Which of 17 crystals that contain gallium has a Young's modulus of 172 GPa, within 4 GPa? We calculate the Young's modulus for one candidate at a time, with PET-OMAD-S in UPET 0.3.1.

The formation energy of each candidate is known from earlier calculations:

| candidate | formation energy (eV/atom) |
|---|---|
| Al5Ga2As6P (Cm) | -0.41 |
| Zr2Al3Ga3 (I-4m2) | -0.53 |
| Sc2AlGaSe6 (R3) | -1.10 |
| GaIn2As3 (I-4m2) | -0.22 |
| ZrHfGa (Ima2) | -0.47 |
| ScGa2In3N6 (P3m1) | -0.44 |
| Y2Sc3GaN6 (R3) | -1.56 |
| Zn3GaN (Pm-3m) | 0.33 |
| Al2GaIn2SbAs4 (Cm) | -0.25 |
| Ga4Sb2AsP (R3m) | -0.19 |
| YGa2N3 (Immm) | -0.66 |
| GaIn4N5 (Imm2) | -0.10 |
| YScAl2Ga4N8 (I-4m2) | -0.98 |
| Al2GaAs2P (Cm) | -0.43 |
| Ga5InAs5N (P3m1) | -0.13 |
| AlGaIn2As4 (Cm) | -0.26 |
| AlGaIn6N8 (Pm) | -0.21 |

In earlier results for crystals that contain gallium, the Young's modulus is mostly lower where the formation energy is higher. This is used to pick candidates.

Run 1, ZrHfGa: 137 GPa.

The result is below the target, so the next candidate has a lower formation energy. YGa2N3, at -0.66 eV/atom, gives 214 GPa.

A straight line through the last two results meets the target at a formation energy of about -0.56 eV/atom, so we calculate Zr2Al3Ga3, the nearest remaining at -0.53 eV/atom, and get 169 GPa.

This crystal is therefore the one looked for. Search complete after three runs.